For BeBr2 (Ibam) I looked for the strain along [001] under uniaxial stress that gives a mean nearest-neighbour distance of 2.185 Å, accepting a deviation of up to 0.001 Å. The calculations were done with PBE+D3(BJ) in VASP 6.6.1. For this check, calculations are possible at -3, -1.5, 0, +1.5 and +3 % only, and I cannot add intermediate settings.

The first run, at +3 %, gives 2.198 Å. The value so far is too high. Since stretching a crystal usually moves its atoms apart, I moved to +1.5 %, which gave 2.193 Å. The straight line through the last two results meets the target at about -0.9 %. At -1.5 %, the closest setting, the result is 2.185 Å. That is within tolerance, so I stopped there.